Among 10 crystals that contain indium, the search looks for a Young's modulus of 39 GPa, within 6 GPa. Each candidate receives its own calculation with SevenNet-l3i5 in SevenNet 0.13.0.

Earlier calculations give the formation energy of each candidate, as the following table lists.

```
candidate          formation energy (eV/atom)
YSc4AlIn2N8 (Pm)                      -1.1964
In2TeO2 (I4/mmm)                      -0.9729
Mg2Ga3InO8 (R-3m)                     -2.0437
In6As5P (P3m1)                        -0.2299
Ga3In2P5 (R3m)                        -0.3095
Ga2InAs2N (P3m1)                       0.0003
ScAlGa2In2N6 (Cm)                     -0.6140
GaInSb2 (R-3m)                         0.0136
Ga3In2N5 (R3m)                        -0.2095
ScInO3 (C2/m)                         -2.4801
```

Among crystals that contain indium, a higher formation energy mostly goes with a lower Young's modulus, according to earlier results. The search uses this to choose candidates. Starting with Ga3In2N5, the search obtains 174 GPa. That is too high, so the next candidate has a higher formation energy: GaInSb2, with a formation energy of 0.0136 eV/atom. It gives 36 GPa. This crystal is the one the search looks for, so the search stops here.